### Finding the pressure for a set volume per atom in KNaFeF4 (I4mm)

The task is to find the pressure that brings the volume per atom of KNaFeF4 (I4mm) to 12.851 Å³, within 0.100 Å³. Each run uses PBEsol in the unnamed code. Runs are possible at 0, 3, 6, 9 and 12 GPa only.

The initial setting is 0 GPa, and the result is 14.749 Å³. So far the result is too high, and pressure lowers the volume per atom. The next run therefore uses 6 GPa and yields 13.360 Å³. The last two runs, joined by a straight line, point to about 8.2 GPa. The search takes 9 GPa, the nearest available, and obtains 12.863 Å³. This result is close enough to 12.851 Å³, and the search ends after three runs.